Among 10 crystals that contain chromium, we look for one with a maximum atomic spin moment of 2.34 μB, within 0.05 μB. Each candidate is calculated in turn with r2SCAN in the unnamed code.

Known from earlier work, the mean nearest-neighbour distance of each candidate is shown below.

```
candidate   structure  mean nearest-neighbour distance (Å)
Sc6Cr2CN        Fm-3m                                 2.44
CrWPO          P4/nmm                                 2.20
LiCrO2           C2/m                                 2.02
V2CrRh5          Amm2                                 2.63
CrPd3      Cu3Au type                                 2.75
CrAg2O2         P-3m1                                 2.07
TiCrSiC3         P3m1                                 1.93
CrN            I4/mmm                                 2.07
CrBiO3            R32                                 2.08
TaCrMoC3         P3m1                                 2.16
```

The choice of candidate follows a pattern seen earlier for crystals that contain chromium. Where the mean nearest-neighbour distance is larger, the maximum atomic spin moment is mostly larger as well.

First comes CrWPO, whose maximum atomic spin moment is 2.74 μB. To lower the result, we choose LiCrO2, whose mean nearest-neighbour distance of 2.02 Å is smaller. The calculation gives 2.38 μB. This crystal is therefore the one sought, and the search ends after two runs.